The target is an effective electron mass of 1.42 mₑ for Li3TaTe4O12 (P1), with a tolerance of 0.01 mₑ. We vary the biaxial strain in the (001) plane and calculate each setting with PBE in GPAW 26.7.0. Only the settings -2.25, -1.5, -0.75 and 0 % can be computed, and the search is restricted to these values.

We start at -0.75 % and obtain 1.52 mₑ. The result lies above the target, but a single run says nothing about the direction. A second run at 0 % gives 1.62 mₑ. The last two points, joined by a straight line, suggest about -1.50 %. We take the nearest available setting, -1.5 %, which gives 1.42 mₑ. With this result inside the tolerance, the search is complete. It took three runs in total.